At which biaxial strain in the (001) plane does the effective hole mass of Si2CO6 (C2) reach 2.697 mₑ, within 0.005 mₑ? We answer this with LDA calculations in CP2K 2026.2. Runs are possible only at -1.5, -1, -0.5 and 0 %.

First run: −1.5 %, giving 2.757 mₑ. The first run used a setting at one end of the range. Its result was too high. Only settings on one side remain, so the next run uses −0.5 %. It gives 2.695 mₑ. That is close enough to 2.697 mₑ. No further runs are needed.